The biaxial strain in the (001) plane that gives MgO (rock salt) a chosen density

At which biaxial strain in the (001) plane does the density of MgO (rock salt) reach 3.53 g/cm³? A deviation of 0.01 g/cm³ is allowed. The runs use PBE in VASP 6.6.1. The settings at which a calculation may be performed are restricted to -2.4, -1.6, -0.8 and 0 %.

The search begins at 0 %. There the value is 3.49 g/cm³.

So far the result was too low. It is known that stretching a crystal usually lowers its density. That pointed to −0.8 % as the next setting. The run gave 3.53 g/cm³.

This is within the tolerance. The search ends here.